So we have 10 crystals of the CdI2 type to pick from. Target volume per atom: 31.7 Å³, tolerance 0.6 Å³. Calculations are rVV10 in the unnamed code, one crystal at a time. The table lists the mean atomic mass for each candidate. We have those numbers already.

```json
[
  {"candidate": "FeCl2", "mean atomic mass (u)": 42.2},
  {"candidate": "VCl2", "mean atomic mass (u)": 40.6},
  {"candidate": "TaO2", "mean atomic mass (u)": 71.0},
  {"candidate": "FeBr2", "mean atomic mass (u)": 71.9},
  {"candidate": "PdSe2", "mean atomic mass (u)": 88.1},
  {"candidate": "SnI2", "mean atomic mass (u)": 124.2},
  {"candidate": "FeI2", "mean atomic mass (u)": 103.2},
  {"candidate": "CoI2", "mean atomic mass (u)": 104.2},
  {"candidate": "CdI2", "mean atomic mass (u)": 122.1},
  {"candidate": "SnTe2", "mean atomic mass (u)": 124.6}
]
```

Earlier results on crystals of the CdI2 type tell us something. Mean atomic masses and volumes per atom mostly rise together there. A higher mean atomic mass points to a larger volume per atom. That guides the search.

First candidate: FeBr2. Result: 25.0 Å³. Below target. Next is FeI2, whose mean atomic mass is higher, at 103.2 u. We get 31.5 Å³. This crystal fits. The search ends here.